Notes on biaxial strain in the (0001) plane and the target volume per atom of ScAl3O6 (P-3m1)

The volume per atom of ScAl3O6 (P-3m1) should come to 9.22 Å³ (tolerance 0.02 Å³). The biaxial strain in the (0001) plane is varied, and each setting is calculated with rigid-ion Morse in LAMMPS 22 Jul 2025. Runs can be done only at -3, -2, -1 and 0 %.

The first setting tried is −2 %, which gives 9.33 Å³.

Stretching a crystal usually gives it more volume. With the value too high, that points to −3 % as the next setting. Result: 9.23 Å³. Target reached, and the search ends after two runs.